## Crystals that contain strontium screened by cohesive energy

The question is which of 8 crystals that contain strontium reaches a cohesive energy of 5.7 eV/atom to within 0.1 eV/atom. Candidates are calculated one after another with AFQMC in the unnamed plane-wave code. No relaxation was performed at this stage. The structures had already been relaxed with r2SCAN.

The candidates with their known mean atomic mass are as follows.

| candidate | structure | mean atomic mass (u) |
|---|---|---|
| SrO | NiAs type | 51.81 |
| Sr3PbO4 | Pm-3m | 66.76 |
| SrC2 | C2/m | 37.21 |
| SrPbO2 | P4/mmm | 81.70 |
| SrZn2O3 | Immm | 44.40 |
| SrBiAsO6 | P312 | 51.95 |
| SrCa2O3 | Immm | 35.96 |
| Sr2SiGeO6 | Fm-3m | 37.19 |

Earlier work on crystals that contain strontium shows that a higher mean atomic mass is mostly found together with a lower cohesive energy, and this is used to direct the search.

Candidate 1: SrZn2O3. Result: 4.2 eV/atom. Below target. Next: Sr2SiGeO6, lower mean atomic mass (37.19 u). Result: 5.6 eV/atom. This crystal is therefore the one sought, and no further candidates are examined.